We look for the strain along [100] under uniaxial stress that brings the density of CsSnI2Br (P4/mmm) to 4.458 g/cm³, with a tolerance of 0.008 g/cm³, using PBEsol calculations in GPAW 26.7.0. The runs are restricted to -2, -1, 0, +1 and +2 %, and no other settings can be used.

We start at 0 %, which gives 4.424 g/cm³. The current value is too low, and stretching a crystal usually lowers its density. This points towards −1 %, where the result is 4.463 g/cm³.

This result is close enough to the target, so no further runs are needed. If we interpolate between the runs, exactly 4.458 g/cm³ corresponds to about −0.87 %.